Calculations with PET-OMAD-S in UPET were used to find the thickness of a film with (11-20) faces that brought the mean nearest-neighbour distance of GaAlAs2 (R3m) to 2.4408 Å, within 0.0008 Å. Settings available for the runs: 4, 8, 12.1 and 16.1 Å. Nothing in between could be run.

Run 1 was made at 8 Å and gave 2.4392 Å.

Too low. With only one point the direction was not known, so a second run followed at 4 Å, giving 2.4053 Å.

The result moved away from the target, so the setting was changed to 12.1 Å, on the other side. Result: 2.4412 Å.

That met the target within the tolerance. The search was closed after three runs.